The aim is to find the share of Nb replaced by W at which the density of TaNbC2 (P-6m2) equals 12.5 g/cm³, within a tolerance of 0.3 g/cm³. The calculations use r2SCAN in GPAW 26.7.0. The set of settings at which calculations were possible is limited to 0, 33.3, 66.7 and 100 %.

The first calculation, at 0 %, gives 10.7 g/cm³.
A value that is too low at an extreme setting leaves only one direction open. Accordingly, 33.3 % was examined next, and it gave 12.0 g/cm³.
Since the last step fell short, the next run proceeds further in the same direction, to 66.7 %. It gives 13.4 g/cm³.
No available setting meets the target. The target of 12.5 g/cm³ lies between the results for the neighbouring settings 33.3 % and 66.7 %, yet neither result falls within the tolerance. The closer of the two is 33.3 %, with 12.0 g/cm³. Linear interpolation between them reaches the target at approximately 45 %.